## Screening crystals of two elements by band gap

Which of 9 crystals of two elements has a band gap of 1.3 eV, within 0.2 eV? To answer this, we calculated the band gap of the candidates one at a time, with HSE06 in VASP. Earlier calculations have already given the formation energy for every candidate, and these values are collected in the following table.

```
candidate         formation energy (eV/atom)
CdTe (P6_422)                          -0.47
Ta2O5 (Cmmm)                           -2.96
CdBr2 (fluorite)                       -0.75
ZnS (wurtzite)                         -0.94
Ta2O5 (Pbam)                           -2.89
ZnTe (P6_422)                          -0.45
HgTe (P6_422)                          -0.17
GeO2 (P4_12_12)                        -1.74
SrO (rock salt)                        -2.80
```

Within crystals of two elements, earlier results show the formation energy and the band gap moving in opposite directions for the most part, with a higher formation energy mostly meaning a smaller band gap, and this informed the order of the search.

A first calculation, for GeO2, yielded a band gap of 5.5 eV. The result was too high. We therefore chose a candidate with a higher formation energy, HgTe with -0.17 eV/atom, and obtained 0.0 eV. A straight line through the last two results puts the target at a formation energy of about -0.54 eV/atom. Of the remaining candidates, CdTe comes nearest with -0.47 eV/atom, and it gave 0.9 eV. The result was too low. We therefore chose a candidate with a lower formation energy, CdBr2 with -0.75 eV/atom, and obtained 1.4 eV. The target of 1.3 eV is therefore met by CdBr2, with a value of 1.4 eV, and four runs were needed to find it.